**A target band gap among crystals that contain carbon**

For 12 crystals that contain carbon, the question is which one has a band gap of 6.14 eV, give or take 0.20 eV. The band gap of each candidate is calculated in turn with G0W0@PBEsol in VASP. All structures were first relaxed with PBEsol, and these relaxed structures were used here. For each candidate, the table gives the mean atomic mass, which is known beforehand.

<table>
<tr><th>candidate</th><th>structure</th><th>mean atomic mass (u)</th></tr>
<tr><td>SiC</td><td>P3m1</td><td>20.0</td></tr>
<tr><td>Si2CO6</td><td>C222</td><td>18.2</td></tr>
<tr><td>HfSiC2</td><td>P6_3mc</td><td>57.6</td></tr>
<tr><td>Ge3C5</td><td>P-43m</td><td>34.7</td></tr>
<tr><td>GeSiC2</td><td>P-4m2</td><td>31.2</td></tr>
<tr><td>ZnCO3</td><td>R-3c</td><td>25.1</td></tr>
<tr><td>ZrSiC2</td><td>R3m</td><td>35.8</td></tr>
<tr><td>SiSnC2</td><td>R3m</td><td>42.7</td></tr>
<tr><td>GeC</td><td>P6_3mc</td><td>42.3</td></tr>
<tr><td>NaCNO</td><td>R3m</td><td>16.3</td></tr>
<tr><td>SiSnC2</td><td>P-4m2</td><td>42.7</td></tr>
<tr><td>SiC</td><td>Pnnm</td><td>20.0</td></tr>
</table>

For crystals that contain carbon, earlier results suggest that the band gap is mostly smaller where the mean atomic mass is higher. Candidates are chosen with this in mind. Starting with ZrSiC2, the calculation gives 1.38 eV. Since the value is below the target, a candidate with a lower mean atomic mass is chosen: NaCNO, at 16.3 u. Its result is 7.63 eV. Too high. The search turns to ZnCO3, whose mean atomic mass of 25.1 u is higher, and finds 6.16 eV. That makes it the crystal sought, and the search stops after three runs.